Objective: identify which of 10 crystals of three elements has an effective hole mass of 0.4 mₑ, within 0.1 mₑ. The effective hole mass is calculated for one candidate at a time with LDA in FLEUR MaX-R8.1. Structures used in these calculations had been relaxed with rVV10.

Earlier calculations give the following values of band gap for the candidates.

\begin{tabular}{lrr}
\hline
candidate & structure & band gap (eV) \\
\hline
Sc2Ge2Se5 & P-3m1 & 0.753 \\
SiGeP2 & P3m1 & 0.807 \\
Sc2Ge2Te5 & P-3m1 & 0.694 \\
Ge2As2Te5 & P-3m1 & 0.302 \\
MoTeSe & P6\_3mc & 0.638 \\
SnPb2I6 & P-3m1 & 1.784 \\
CdSnO2 & P4/nmm & 1.044 \\
GePbO2 & P4/nmm & 1.445 \\
GeBi2Te4 & R-3m & 0.486 \\
Sc4GeTe7 & P-3m1 & 0.460 \\
\hline
\end{tabular}

For crystals of three elements, earlier results indicate that band gap and effective hole mass mostly rise together: a larger band gap goes with a larger effective hole mass. This relation is used to select candidates. Starting with GePbO2, the calculation yields an effective hole mass of 1.1 mₑ. The value is too high. MoTeSe, with its smaller band gap of 0.638 eV, is calculated next and yields 1.1 mₑ. Since the value exceeds the target, the search moves to a smaller band gap. Ge2As2Te5, at 0.302 eV, gives 0.1 mₑ. Assuming a linear relation between the last two points gives 0.403 eV. The remaining candidate closest to this in band gap is Sc4GeTe7 (0.460 eV). Its value is 0.4 mₑ. The search is complete: the crystal sought has been identified after four runs.